We want the biaxial strain in the (100) plane at which the density of states near the Fermi level of NbMo (Cmmm) reaches 0.601 states/eV per atom, within 0.004 states/eV per atom. PBEsol calculations in GPAW answer this. We can run the calculation only at -1.5, 0, +1.5 and +3 %.

We begin with 0 %. This gives 0.614 states/eV per atom. This is above the target. We do not yet know the direction, so a second run at +3 % follows. It yields 0.682 states/eV per atom. The value moves away from the target. We go the other way, to −1.5 %. The result is 0.593 states/eV per atom. Two neighbouring settings, −1.5 % and 0 %, enclose the target of 0.601 states/eV per atom. Still, both results miss the tolerance, and no setting lies between them. We take −1.5 % as the closest, at 0.593 states/eV per atom. The straight-line estimate for the target is about −0.9 %.